# Screening films with (100) faces for a target work function

The goal was to identify which of 9 films with (100) faces has a work function of 5.15 eV to within 0.03 eV. For this purpose, the work function was calculated with LDA in Quantum ESPRESSO 7.5, one candidate after another.

For each candidate, the mean nearest-neighbour distance obtained in earlier calculations is given in the table below.

<table>
<tr><th>candidate</th><th>crystal structure</th><th>film</th><th>mean nearest-neighbour distance (Å)</th></tr>
<tr><td>Ni6Pt(100)</td><td>C2/m</td><td>9.9 Å</td><td>2.3997</td></tr>
<tr><td>FeCoNi(100)</td><td>Imm2</td><td>3.6 Å</td><td>2.2890</td></tr>
<tr><td>WMo(100)</td><td>Cmmm</td><td>9.4 Å</td><td>2.6252</td></tr>
<tr><td>Al2Cu(100)</td><td>I4/mcm</td><td>5.9 Å</td><td>2.4552</td></tr>
<tr><td>TaAl2Ni(100)</td><td>I-4m2</td><td>7.5 Å</td><td>2.4853</td></tr>
<tr><td>WP(100)</td><td>Pnma</td><td>8.5 Å</td><td>2.4208</td></tr>
<tr><td>TaRuO4(100)</td><td>Cmmm</td><td>6.4 Å</td><td>1.9029</td></tr>
<tr><td>V5S2O8(100)</td><td>–</td><td>11 Å, S at the surface</td><td>1.8825</td></tr>
<tr><td>PtIrGe2(100)</td><td>Pmn2_1</td><td>9.1 Å</td><td>2.4287</td></tr>
</table>

Earlier results for films with (100) faces show that those with a larger mean nearest-neighbour distance mostly have a smaller work function, and this trend guided the choice among the candidates.

The search started with PtIrGe2(100), whose work function comes out as 5.08 eV.

As the value lies below the target, the search continued with Ni6Pt(100), which has a smaller mean nearest-neighbour distance of 2.3997 Å and gives 5.09 eV.

The value falls short of the target, and we therefore selected TaRuO4(100), whose mean nearest-neighbour distance of 1.9029 Å is smaller. Its calculation gives 5.14 eV.

This crystal is therefore the one sought, and the search ended after three runs.